What thickness of a film with (0001) faces puts the minimum direct gap of Ga2O3 (R-3c) at 4.947 eV? Within 0.020 eV is good enough. We try settings one by one with HSE06@PBE in GPAW 26.7.0. One thing to know: the crystal structures came from an earlier relaxation with PBEsol. We can't pick any setting we like. We can run at 6.7, 9, 11.2 and 13.5 Å, and only there.

At 11.2 Å, the result is 4.576 eV. That's our starting point.

The value is too low. To see which way it moves, we need a second run. At 9 Å it's 4.677 eV.

Good direction. Not enough, though. We push on to 6.7 Å and get 4.938 eV.

That is within the tolerance. We stop here.